Target mean nearest-neighbour distance of Cd4TeSeS2 (Amm2): scan in biaxial strain in the (100) plane

For Cd4TeSeS2 (Amm2), the biaxial strain in the (100) plane is varied until the mean nearest-neighbour distance is within 0.002 Å of 2.585 Å. All runs use PBEsol in GPAW. Runs exist for -1.6, -0.8, 0, +0.8 and +1.6 % only. Other settings are not covered.

At 0 %, the first calculation yields 2.577 Å. +1.6 % is chosen next. The value so far is too low, and stretching a crystal usually moves its atoms apart. The run with +1.6 % gives 2.594 Å. The last two runs, joined by a straight line, give an estimate of +0.75 %. At +0.8 %, the nearest setting available, the result is 2.585 Å. That lies within the tolerance, so no further runs are made.

Each run is given below, in the sequence in which it was carried out.

```json
[
  {"strain (%)": 0, "mean nearest-neighbour distance (Å)": 2.577},
  {"strain (%)": 1.6, "mean nearest-neighbour distance (Å)": 2.594},
  {"strain (%)": 0.8, "mean nearest-neighbour distance (Å)": 2.585}
]
```